**Adjusting the pressure to set the lattice parameter c of GaIn3As4 (Amm2)**

For GaIn3As4 (Amm2), we search for the pressure that brings the lattice parameter c to 11.80 Å within 0.02 Å. Each run is a PBE calculation in VASP 6.6.1. Only the settings 0, 2, 4, 6 and 8 GPa can be computed, and the search is restricted to these values.

The search begins at 0 GPa, with a result of 12.17 Å. The result so far is too high, and pressure usually shortens the lattice parameters. On that basis the search continues with 2 GPa, which returns 12.03 Å. The last two points, joined by a straight line, suggest about 5.3 GPa. We take the nearest available setting, 6 GPa, which gives 11.80 Å. With this result inside the tolerance, the search is complete. It took three runs in total.